Which of the films with (100) faces reaches a target ionisation energy

The aim is to find, among 12 films with (100) faces, a crystal with an ionisation energy of 7.24 eV within 0.10 eV. Candidates are calculated one after another with HSE06@PBE in GPAW. Before these calculations, all structures were relaxed with r2SCAN. Earlier calculations give the band gap for every candidate, as shown in the table.

```
candidate,crystal structure,film,band gap (eV)
HfO2(100),I4_1/amd,8.0 Å,6.0
AlGa2Sb2As(100),Imm2,8.6 Å,1.1
RbAuI3(100),C2/m,11.7 Å,1.2
BaCdSbF(100),P4/nmm,4.6 Å,1.2
ZrBN2Cl(100),I-4m2,7.8 Å,3.9
Cd2SeS(100),Pmn2_1,4.2 Å,2.8
SrHBr(100),P4/nmm,12.5 Å,4.7
MgZn2Te3(100),Imm2,8.7 Å,2.9
K5Br2Cl3(100),C2/m,6.6 Å,4.4
SiGeO4(100),Cmmm,15.2 Å,4.8
CdHgS2(100),Pmn2_1,6.3 Å,2.5
Al4GaP5(100),Imm2,7.8 Å,2.2
```

For films with (100) faces, earlier results suggest that the band gap and the ionisation energy tend to rise together. Candidates with a larger band gap are therefore expected to have a higher ionisation energy. The first candidate is Al4GaP5(100), and its ionisation energy comes out as 6.15 eV. To bring the value up, the search moves to a larger band gap. With 3.9 eV, ZrBN2Cl(100) is chosen, and it gives 7.21 eV. This is the crystal that was sought, and no further candidates need to be checked.